At which biaxial strain in the (001) plane does the mean nearest-neighbour distance of TiPtSiGe (Pmc2_1) reach 2.5252 Å, within 0.0007 Å? I answer this with LAK calculations in VASP. Available settings: 0, +1.5, +3 and +4.5 %. Calculations at other settings are not possible.

The first run, at 0 %, gives 2.5112 Å.
My current result is too low, and stretching a crystal usually moves its atoms apart. I therefore chose +1.5 % and obtained 2.5150 Å.
The linear estimate from the last two runs is about +5.5 %. I run the closest setting, +4.5 %, and get 2.5255 Å.
That is within the tolerance, so the search ends here.